Runs with PET-OMat-S in UPET 0.3.1 determine at which share of Au replaced by Cd the lattice parameter c of YAuSn (P6_3mc) comes to 7.4366 Å, within 0.0040 Å. Only the settings 0, 8.33, 16.67 and 25 % are accessible to the calculations.

We start at 16.67 % and obtain 7.4103 Å. This is too low, and one run does not show which way to go. A second run at 0 % gives 7.4575 Å. Fitting a straight line to the last two runs puts the target near 7.4 %. At 8.33 %, the nearest available setting, the result is 7.4380 Å. This is within tolerance of the target, 7.4366 Å, and the search ends after three runs.

All runs so far, in chronological order:

| share replaced (%) | c (Å) |
|---|---|
| 16.67 | 7.4103 |
| 0 | 7.4575 |
| 8.33 | 7.4380 |